### The strain along [0001] under uniaxial stress at which ScTe (NiAs type) reaches the target product of resistivity and mean free path

The task is to determine the strain along [0001] under uniaxial stress that brings the product of resistivity and mean free path of ScTe (NiAs type) to 16.9 ×10⁻¹⁶ Ω m² ± 0.1 ×10⁻¹⁶ Ω m², by calculations with PBEsol in Quantum ESPRESSO. No setting other than -2.4, -1.2, 0, +1.2 and +2.4 % is available for a run.

A first calculation at 0 % yields 17.3 ×10⁻¹⁶ Ω m². This is too high, and one run does not show which direction to take. A second run at +1.2 % gives 16.8 ×10⁻¹⁶ Ω m². With the target at 16.9 ×10⁻¹⁶ Ω m², the result falls within the tolerance. The search therefore stops.